## Screening of crystals that contain yttrium for volume per atom

Calculations with PBEsol in the unnamed code are used to search 13 crystals that contain yttrium for a volume per atom of 22.836 Å³, within 0.500 Å³. One candidate is calculated at a time.

The mean atomic mass of each candidate is already known and is listed below.

```
candidate	mean atomic mass (u)
Y2Si2O7 (P2_1/m)	31
LuYO3 (Cm)	62
YAl3O6 (R3)	27
YGaO3 (C2/m)	41
LuYAl2O6 (Pmma)	41
YH3 (Fm-3m)	23
YIn4N5 (I4/mmm)	62
GdY3Ga4O12 (Pm)	45
YSb2BrO4 (P4/mmm)	60
Y4BiSbS4 (P4/mmm)	81
LaY2ScO6 (P3m1)	46
YAgSn (P6_3mc)	105
YInPt2Sb (P4/nmm)	143
```

Previous results for crystals that contain yttrium suggest that a higher mean atomic mass is mostly accompanied by a larger volume per atom. The next candidate is chosen on this basis.

The initial candidate is YH3, which gives 8.296 Å³. Since the result falls short of the target, the next candidate should have a higher mean atomic mass. This is YAgSn (105 u), which gives 22.926 Å³. This is the crystal in question, and no further candidates are examined.